## Effect of pressure on the volume per atom of TaNb4N5 (C2/m)

At which pressure does the volume per atom of TaNb4N5 (C2/m) reach 10.242 Å³, within 0.020 Å³? Calculations with PBEsol in VASP answer this question. Only the following settings are available for the runs: 0, 5, 10 and 15 GPa.

With the first setting, 0 GPa, the value is 10.540 Å³.

So far the value is too high. Since pressure lowers the volume per atom, the next setting lies on the side that corrects this, and 5 GPa gives 10.389 Å³.

A straight line through the last two runs reaches the target at about 9.9 GPa. The nearest available setting is 10 GPa, which gives 10.241 Å³.

This lies within the tolerance, and the search ends here.

Listed in the following table are all runs, in the order they were made.

```
pressure (GPa)  volume per atom (Å³)
0                             10.540
5                             10.389
10                            10.241
```